Here the question is which of 10 crystals that contain aluminium reaches a minimum direct gap of 4.446 eV, give or take 0.200 eV. The minimum direct gap is computed for one candidate at a time, with revPBE in SIESTA 5.4.2. The structures were not relaxed with the method used for these calculations. They come from an earlier relaxation with PBE. The mean atomic mass of each candidate is already known and is listed below.

| candidate | mean atomic mass (u) |
|---|---|
| Al4GaAs2P3 (Imm2) | 42.0 |
| AlGaO3 (C2/m) | 28.9 |
| ScAlMgO4 (R3m) | 22.9 |
| Ga3AlN4 (Cm) | 36.5 |
| AlGaInN3 (Cm) | 42.3 |
| SrHfAl2O6 (R32) | 41.6 |
| LiAlO2 (R-3m) | 16.5 |
| Sc2Al3GaN6 (P4mm) | 27.1 |
| InAlSb2 (R3m) | 96.3 |
| YAlO3 (R-3c) | 32.8 |

The choice is guided by earlier results for crystals that contain aluminium, in which a higher mean atomic mass mostly goes with a smaller minimum direct gap. Ga3AlN4 is the first candidate. Its result is 2.220 eV. The result lies below the target, so we pick ScAlMgO4, whose mean atomic mass of 22.9 u is lower. Its result is 4.366 eV. That is within the tolerance, so the search ends with this crystal.